## Searching sulfur-doped crystals for a given change in volume per atom

The aim is to find, among 9 sulfur-doped crystals, one with a change in volume per atom of -0.338 %, within 0.060 %. Candidates are calculated one by one with rev-vdW-DF2 in CP2K. The table lists the distance to the site's neighbours of each candidate, taken from earlier calculations.

```
candidate   crystal structure                     defect  mean distance to neighbours (Å)
RuBr3                P6_3/mcm  S-doped, cell of 24 atoms                           2.2298
In3P2N                   P3m1  S-doped, cell of 24 atoms                           2.6997
Hf2TeSe3                 P3m1  S-doped, cell of 24 atoms                           2.5812
Se                     P3_121  S-doped, cell of 27 atoms                           2.3022
Al3In2As5                Imm2  S-doped, cell of 30 atoms                           2.5782
TiPtTe2Se2                 Pm  S-doped, cell of 24 atoms                           2.4335
WMoTe2Se2               P-6m2  S-doped, cell of 24 atoms                           2.4038
Al2AsP                  P-4m2  S-doped, cell of 32 atoms                           2.4572
CdGeAs2                 I-42d  S-doped, cell of 32 atoms                           2.5933
```

In earlier results for sulfur-doped crystals, distance to the site's neighbours and change in volume per atom mostly rise together. A candidate with a larger distance to the site's neighbours is therefore expected to have a larger change in volume per atom.

First: S-doped In3P2N. Result: 4.437 %. The last result is too high. A smaller distance to the site's neighbours points to S-doped Se (2.3022 Å), which gives -0.347 %. This is the crystal that was looked for, so the search ends.